The density of Ni7Pd (Pmmm) depends on the biaxial strain in the (001) plane. We look for the biaxial strain in the (001) plane that gives 9.48 g/cm³, within 0.01 g/cm³. For this we run SevenNet-0 calculations in SevenNet 0.13.0. The calculations can be done only at -0.75, 0, +0.75 and +1.5 %.

The first run is at +1.5 %. It gives 9.27 g/cm³. Our value is too low. It is known that stretching a crystal usually lowers its density. This points to 0 % as the next setting. With 0 %, the value is 9.41 g/cm³.

A straight line through the last two runs reaches the target at about -0.75 %. The nearest available setting is -0.75 %. It gives 9.48 g/cm³. This value is close enough to the target. No further runs are needed.